Find the biaxial strain in its plane that brings the ionisation energy of Bi2TeSe2 (single layer) to 6.045 eV within 0.009 eV. Calculations use HSE06@PBE in GPAW 26.7.0. The geometries used here come from relaxations with LDA. Only -1.6, -0.8, 0, +0.8 and +1.6 % may be used as settings for the runs.

A first calculation at 0 % yields 6.146 eV. The value is above the target. With a single run the direction is unknown, so we try -0.8 %, which gives 6.089 eV.

A linear estimate from the last two runs puts the target near -1.42 %. We take the closest setting, -1.6 %, and obtain 6.046 eV. This is within the tolerance of the target, so the search ends here.